For PdTe2 (CdI2 type) I look for the share of Te replaced by Se at which the lattice parameter c comes to 4.957 Å, within 0.020 Å, using PBEsol calculations in VASP. Runs are possible at 0, 37.5, 50, 87.5 and 100 %, and at no other settings.

The first run, at 100 %, gives 4.724 Å. Since the first run sat at the edge of the range and fell short, I can only move in one direction. I take 50 % and obtain 4.878 Å. If the value changed linearly, the target would be reached at about 24 %. The closest available setting is 37.5 %. It gives 4.948 Å. That meets the target 4.957 Å within the tolerance, and I stop.